Biaxial strain in the (100) plane as a control on the maximum zone-centre phonon frequency without LO shift of TiPd (Pmma)

We ask at which biaxial strain in the (100) plane the maximum zone-centre phonon frequency without LO shift of TiPd (Pmma) reaches 248.0 cm⁻¹, within 1.0 cm⁻¹, and answer with HSE12 calculations in the unnamed code. Runs are available at -1.2, 0, +1.2 and +2.4 % and at no other setting.

Our first run uses +2.4 % and returns 228.4 cm⁻¹. With the first run at an end setting already too low, the search continues in the one direction left open. It tries +1.2 % and obtains 235.4 cm⁻¹.

The last two runs define a straight line that hits the target at about -1.0 %. We calculate at the nearest available setting, -1.2 %, which gives 254.3 cm⁻¹. The linear estimate from the last two runs points to about -0.4 %, so we run at 0 %, the closest available setting. It yields 248.5 cm⁻¹. The value is close enough to the target, so the search concludes after four runs.

The table below lists every run described above, in the order we carry them out.

```
strain (%)  max. phonon at Γ, no LO shift (cm⁻¹)
2.4                                        228.4
1.2                                        235.4
-1.2                                       254.3
0                                          248.5
```